## Selection of a crystal with a target minimum direct gap from crystals that contain lead

Calculations with PBE in Quantum ESPRESSO are used to identify which of 12 crystals that contain lead has a minimum direct gap of 0.575 eV, within 0.090 eV. The candidates are treated one at a time. The mean nearest-neighbour distance of each candidate is known from earlier calculations and is listed below.

```
candidate          mean nearest-neighbour distance (Å)
HfPbO3 (R3m)                                    2.1307
PbAs2O6 (P-31m)                                 1.9604
Cs2PbO3 (Cmc2_1)                                2.4335
SnPb2S4 (Ama2)                                  2.5669
BaTi2PbO6 (P4mm)                                2.0203
ZrTi2Pb3O9 (Pmm2)                               2.0206
CaTi2PbO6 (Pmm2)                                1.9700
HfMoPbO6 (F-43m)                                2.0431
Pb6Te3Se2S (C2/m)                               3.1102
Pb5Te3SeS (I4mm)                                3.0758
PbSbBrO2 (I4mm)                                 2.4737
ScTaPb2O6 (Amm2)                                2.0554
```

For crystals that contain lead, earlier results indicate that the minimum direct gap is mostly smaller where the mean nearest-neighbour distance is larger. The choice of the next candidate follows this.

The search begins with BaTi2PbO6, which gives 2.166 eV. As the value exceeds the target, the next candidate is chosen with a larger mean nearest-neighbour distance. This is SnPb2S4 (2.5669 Å), which yields 1.837 eV. With the value too high, Pb6Te3Se2S is chosen next for its larger mean nearest-neighbour distance of 3.1102 Å. Its result is 0.633 eV. This crystal is the one looked for, and no further candidates need to be examined.